Which of the crystals of space group P-4m2 meets a target maximum zone-centre phonon frequency without LO shift

To find a maximum zone-centre phonon frequency without LO shift of 573 cm⁻¹, within 20 cm⁻¹, among 10 crystals of space group P-4m2, we evaluate the candidates one at a time with SevenNet-0 in SevenNet. Earlier calculations give the volume per atom of each candidate, as the table below lists.

```
candidate   volume per atom (Å³)
AlGaBi2                   33.594
Cu2PF                     13.340
TaInO4                    11.514
YNbO4                     11.663
LaCeCd3Pb3                28.122
ZrHf3O8                   11.386
Cu2NF                     11.922
ZrHf3Se8                  23.565
KVCuN2                    15.249
SiGe3                     22.684
```

Earlier results indicate that, within crystals of space group P-4m2, the maximum zone-centre phonon frequency without LO shift is mostly lower where the volume per atom is larger. This trend guides the selection. The search starts with YNbO4, whose maximum zone-centre phonon frequency without LO shift comes out at 633 cm⁻¹. Since the value is too high, the search moves to KVCuN2, whose volume per atom is larger at 15.249 Å³. Its result is 389 cm⁻¹. The linear estimate from the two latest results points to a volume per atom near 12.545 Å³. The closest remaining candidate is Cu2NF, at 11.922 Å³, which yields 559 cm⁻¹. This matches the target of 573 cm⁻¹, and the search stops after three runs.